Calculations with PET-OMat-S in UPET 0.3.1, one candidate at a time, are used to find which of 11 indium-doped crystals that contain oxygen has a substitution energy of 0.88 eV, allowing 0.10 eV.

Each candidate's change in volume per atom has been calculated before, and those values are collected below.

```json
[
  {"candidate": "MgZnSiO4", "crystal structure": "I2_12_12_1", "defect": "In-doped, cell of 28 atoms", "change in volume (%)": 3.73},
  {"candidate": "GeSn3O8", "crystal structure": "P2", "defect": "In-doped, cell of 24 atoms", "change in volume (%)": 1.37},
  {"candidate": "HfGeSn2O8", "crystal structure": "Immm", "defect": "In-doped, cell of 24 atoms", "change in volume (%)": 1.31},
  {"candidate": "SiSn3O8", "crystal structure": "Cmmm", "defect": "In-doped, cell of 24 atoms", "change in volume (%)": 1.38},
  {"candidate": "Hf2GeO6", "crystal structure": "C222", "defect": "In-doped, cell of 36 atoms", "change in volume (%)": 3.12},
  {"candidate": "Ta2O5", "crystal structure": "C2/c", "defect": "In-doped, cell of 28 atoms", "change in volume (%)": 3.06},
  {"candidate": "GeO2", "crystal structure": "Pbcn", "defect": "In-doped, cell of 24 atoms", "change in volume (%)": 5.15},
  {"candidate": "Ti3PbO7", "crystal structure": "P2_1/m", "defect": "In-doped, cell of 44 atoms", "change in volume (%)": -1.19},
  {"candidate": "ZnCdO2", "crystal structure": "P3m1", "defect": "In-doped, cell of 32 atoms", "change in volume (%)": -0.35},
  {"candidate": "Zn2SiSnO6", "crystal structure": "R3", "defect": "In-doped, cell of 40 atoms", "change in volume (%)": 1.30},
  {"candidate": "MgZnCd2O4", "crystal structure": "P3m1", "defect": "In-doped, cell of 32 atoms", "change in volume (%)": 0.08}
]
```

Past results for indium-doped crystals that contain oxygen suggest that a larger change in volume per atom mostly comes with a higher substitution energy. The search leans on that tendency when picking candidates.

For In-doped MgZnCd2O4, the first crystal tried, the result is −0.68 eV. That is too low, so the next candidate should have a larger change in volume per atom: In-doped Zn2SiSnO6, with 1.30 %. It gives 0.84 eV. With that, the target of 0.88 eV is met within the tolerance, and the search has found its crystal after two runs.